Finding the biaxial strain in the (0001) plane that gives WMoS4 (R3m) a chosen in-plane stress

For WMoS4 (R3m), I searched for the biaxial strain in the (0001) plane that gives an in-plane stress of -9.843 GPa within 0.900 GPa, using calculations with MACE-MPA-0+D3(BJ) in MACE 0.3.16. My calculations are limited to the settings -2.4, -1.2, +1.2 and +2.4 %.

I started at +2.4 % and got 7.276 GPa.

The value so far was too high. Since more stretching needs more tensile stress, I moved to -1.2 %, which gave -4.557 GPa.

From a linear estimate based on the last two runs, the target should be at about -2.8 %. I ran the closest available setting, -2.4 %, and got -9.791 GPa.

Because this result is within the tolerance of the target, I did not need any further runs.